For MnFeNi6 (P4/mmm), which biaxial strain in the (110) plane brings the volume per atom to 11.076 Å³, give or take 0.040 Å³? We find out by running PET-OMat-S in UPET. Calculations can be done at -2.4, -1.2, 0, +1.2 and +2.4 % and at no other settings.

Starting at -2.4 %, we obtain 10.783 Å³. The current value is too low. From physics, stretching a crystal usually gives it more volume, so the search moves on to -1.2 %. The result is 10.964 Å³. The last two runs, joined by a straight line, point to roughly -0.5 %. We take 0 %, the nearest option, which gives 11.151 Å³. No setting works here. The settings -1.2 % and 0 % are neighbours, and the target 11.076 Å³ falls between their results without either being close enough. The best we can do is 0 %, at 11.151 Å³. Interpolating linearly, the target would be hit at about -0.5 %.